Which of 13 crystals that contain lithium has a mean nearest-neighbour distance of 2.85 Å, to within 0.04 Å? Candidates are calculated one after another with PET-OMAD-S in UPET 0.3.1.

The mean atomic mass of each candidate is already known and is listed below.

```json
[
  {"candidate": "LiYZnP2 (Pmmm)", "mean atomic mass (u)": 44.6},
  {"candidate": "Li3Zr2Ir3B (R3m)", "mean atomic mass (u)": 87.9},
  {"candidate": "Li2Pt3B (P4_332)", "mean atomic mass (u)": 101.7},
  {"candidate": "LiSiGeN3 (Cm)", "mean atomic mass (u)": 24.9},
  {"candidate": "LiIn3 (Cu3Au type)", "mean atomic mass (u)": 87.8},
  {"candidate": "LiGaSi (half-Heusler)", "mean atomic mass (u)": 34.9},
  {"candidate": "Li4Sc2TaNbS8 (C2/m)", "mean atomic mass (u)": 40.5},
  {"candidate": "LiInO2 (R-3m)", "mean atomic mass (u)": 38.4},
  {"candidate": "LiAsSe2 (C2/m)", "mean atomic mass (u)": 60.0},
  {"candidate": "Li2S (Pnma)", "mean atomic mass (u)": 15.3},
  {"candidate": "BaLiAs (P-6m2)", "mean atomic mass (u)": 73.1},
  {"candidate": "LiC (Immm)", "mean atomic mass (u)": 9.5},
  {"candidate": "NaLi3Cr2O8 (C2/m)", "mean atomic mass (u)": 19.7}
]
```

For crystals that contain lithium, previous results show a tendency for the mean nearest-neighbour distance to be larger where the mean atomic mass is higher. This is used to guide the search.

The first candidate is Li4Sc2TaNbS8, whose mean nearest-neighbour distance comes out as 2.51 Å. This lies below the target. With its higher mean atomic mass of 73.1 u, BaLiAs is calculated next and gives 2.87 Å. This is close enough to the target of 2.85 Å, and the search concludes with this crystal after two runs.